The target is a volume per atom of 12.1 Å³ for TiSnPb2O6 (P4/mmm), with a tolerance of 0.1 Å³, and the setting to be varied is the pressure. The calculations are done with PBEsol in VASP. For this question, the available settings are 0, 3, 6 and 12 GPa. Runs at any setting in between cannot be made.

As a starting point, a run at 0 GPa yields 12.8 Å³. So far the value is too high. Since pressure lowers the volume per atom, the next setting should lie on the side that corrects this, and 3 GPa was chosen. It gave 12.6 Å³. A linear estimate from the last two points puts the target at roughly 10.5 GPa. The next run is therefore made at 12 GPa, the nearest available setting, and gives 12.1 Å³. This is close enough to the target to end the search, which took three runs in total.

All runs described in this section appear in the following table, listed in the sequence in which they were made.

```
pressure (GPa)  volume per atom (Å³)
0                               12.8
3                               12.6
12                              12.1
```